Finding the biaxial strain in the (0001) plane that gives AlGaCu2O4 (P-3m1) a chosen density

Which biaxial strain in the (0001) plane gives AlGaCu2O4 (P-3m1) a density of 5.503 g/cm³, within 0.010 g/cm³? Runs with optB88-vdW in VASP 6.6.1 settle it. Runs are possible only at the following settings: -0.8, 0, +0.8 and +1.6 %.

At 0 % the result is 5.578 g/cm³.

The current value is too high. It is known that stretching a crystal usually lowers its density. This points to +0.8 %, and the run there gives 5.506 g/cm³. This is within the tolerance of the target, so the search ends.